### Finding the strain along [010] under uniaxial stress that gives Sb4Se3S3 (Pm) the wanted volume per atom

At which strain along [010] under uniaxial stress does the volume per atom of Sb4Se3S3 (Pm) reach 26.013 Å³, within 0.005 Å³? We answer this with r2SCAN+D3(BJ) calculations in VASP 6.6.1. We pick the answer from -0.5, 0, +0.5 and +1 %, because those are the only settings we can run.

Starting at 0 %, we obtain 26.043 Å³. The current value is too high. Physics tells us that stretching a crystal usually gives it more volume. On that basis we pick -0.5 % next and get 26.015 Å³. This lies within the tolerance, so the search stops here after two runs.